Finding the biaxial strain in the (001) plane at which BaSn2PbO6 (Amm2) reaches a target band gap

The task is to tune the biaxial strain in the (001) plane for BaSn2PbO6 (Amm2) until its band gap is 1.89 eV, give or take 0.02 eV. Each run is an r2SCAN calculation in the unnamed code. The available settings are -1, -0.5, 0, +0.5 and +1 %. No other values can be run.

We start at 0 %. The result is 1.80 eV.

That is below the target. A single run cannot tell the direction, so we also try −0.5 %. It gives 1.89 eV.

The result lies within the tolerance, so the search is over.